**Selecting among crystals that contain hafnium by density**

Calculations with PBE in VASP are used to search 13 crystals that contain hafnium for one with a density of 10.3 g/cm³, within 0.2 g/cm³. Only one candidate is calculated at a time. The mean atomic mass of each candidate is already known and is listed below.

<table>
<tr><th>candidate</th><th>structure</th><th>mean atomic mass (u)</th></tr>
<tr><td>ZrHfCo4Si3Ge</td><td>Amm2</td><td>66.23</td></tr>
<tr><td>Ca2ZrHfO6</td><td>P4mm</td><td>44.59</td></tr>
<tr><td>HfGe2SnO8</td><td>I-4m2</td><td>47.54</td></tr>
<tr><td>HfVCo4Si4</td><td>Cmmm</td><td>57.75</td></tr>
<tr><td>Zr3HfN4</td><td>P-6m2</td><td>63.52</td></tr>
<tr><td>Zr3HfS8</td><td>P-4m2</td><td>59.05</td></tr>
<tr><td>CaHfTiPbO6</td><td>P-42_1m</td><td>56.96</td></tr>
<tr><td>Hf2MoN3</td><td>P-3m1</td><td>82.49</td></tr>
<tr><td>HfSiGe3SnP8</td><td>Pm</td><td>56.50</td></tr>
<tr><td>MgHfZn4</td><td>Pmma</td><td>77.39</td></tr>
<tr><td>Ba3ZrHfSnO9</td><td>Amm2</td><td>62.96</td></tr>
<tr><td>Zr2HfTiS8</td><td>I-42m</td><td>55.44</td></tr>
<tr><td>HfTa2CrN4</td><td>P3m1</td><td>81.05</td></tr>
</table>

Earlier results for crystals that contain hafnium show that those with a higher mean atomic mass mostly have a higher density. This is used to guide the choice of the next candidate. A first calculation is made for Zr3HfS8, giving 4.7 g/cm³. This is too low, so a crystal with a higher mean atomic mass is taken next: Hf2MoN3, whose mean atomic mass is 82.49 u. It gives 12.3 g/cm³. A straight line through the last two results puts the target at a mean atomic mass of about 76.32 u. Of the remaining candidates, MgHfZn4 comes nearest (77.39 u), and it gives 7.8 g/cm³. Drawing a straight line through the two most recent results places the target near a mean atomic mass of 80.22 u. The candidate closest to this is HfTa2CrN4 (81.05 u), which yields 10.4 g/cm³. The search is concluded here, as this crystal gives the required value.